## Which of the crystals that contain cobalt reaches a chosen density of states near the Fermi level

This section searches 8 crystals that contain cobalt for a density of states near the Fermi level of 1.089 states/eV per atom, with a tolerance of 0.030 states/eV per atom. We compute the density of states near the Fermi level of one candidate after another with PBE in VASP. Before these calculations, we relax the crystal structures with PBEsol. The table below gives the known mean atomic mass of each candidate.

```
candidate   structure  mean atomic mass (u)
CoNiPt2            Cm                126.95
Co2RhIr          R-3m                103.25
LaCo2C2        I4/mmm                 56.16
CoRuSi4        P4/mmm                 45.39
Co3Pd3Si2        Pmmm                 69.03
Al3Co2           C2/m                 39.76
MnCoNiPd         Pmm2                 69.75
CoNiSi2Ge2       R-3m                 53.18
```

Among crystals that contain cobalt, a higher mean atomic mass mostly goes with a higher density of states near the Fermi level, as earlier results show. The search uses this relation to choose its candidates. We take Al3Co2 first and obtain a density of states near the Fermi level of 0.533 states/eV per atom. This result is too low, so we turn to a crystal with a higher mean atomic mass: MnCoNiPd, whose mean atomic mass is 69.75 u. It gives 0.800 states/eV per atom. A straight line through the last two results puts the target at a mean atomic mass of about 102.21 u. Among the remaining candidates, Co2RhIr comes nearest (103.25 u), and it gives 1.441 states/eV per atom. This search does not reach its target of 1.089 states/eV per atom. After three runs, the results and the guiding rule confine the mean atomic mass of the wanted crystal to values between 69.75 u and 103.25 u, a range that no untried candidate occupies. The value nearest to it is 0.800 states/eV per atom, obtained for MnCoNiPd.